The question in this part is which of 12 crystals that contain indium has an effective hole mass of 1.28 mₑ, within 0.05 mₑ, where the effective hole mass is calculated for one candidate at a time with AM05 in SIESTA. Before these calculations, the structures of the crystals had been relaxed with a different method, r2SCAN. Earlier calculations provide the band gap of all the candidates, and these values are collected in the following table.

| candidate | structure | band gap (eV) |
|---|---|---|
| AlGa2InO6 | R3 | 2.6 |
| AlInAg2Te4 | I-4 | 0.7 |
| Ba3In2O6 | I4/mmm | 1.0 |
| Sr2InPO6 | P4/mmm | 0.4 |
| GaIn5As2P4 | P1 | 0.5 |
| In2Ge3O6 | I4/mmm | 0.6 |
| In3AsP2 | Cc | 0.4 |
| AlGaIn3P5 | Imm2 | 1.2 |
| GaIn2AsP2 | Cc | 0.6 |
| Sr2TaInO6 | P4/mmm | 0.8 |
| In2Pb3O6 | I4/mmm | 1.3 |
| In2Sn3O6 | I4/mmm | 0.3 |

The choice of candidates was guided by earlier results for crystals that contain indium, which show that those with a larger band gap mostly have a larger effective hole mass as well.

I started with In2Sn3O6, and its effective hole mass comes out as 0.56 mₑ.

The value is below the target, so the search moves to a candidate with a larger band gap. This is AlGaIn3P5, whose band gap is 1.2 eV, and it gives 0.20 mₑ.

Contrary to the rule of thumb, the result for AlGaIn3P5 went away from the target, showing that the band gap is not all that counts, and so the search carries on. Since the result is too low, I chose a crystal with a larger band gap next, namely AlGa2InO6 (2.6 eV), and it gives 1.59 mₑ.

As this is too high, a crystal with a smaller band gap was needed, so In2Pb3O6 (band gap of 1.3 eV) came next and gave 1.25 mₑ.

This meets the target: In2Pb3O6 gives 1.25 mₑ, after four runs in total.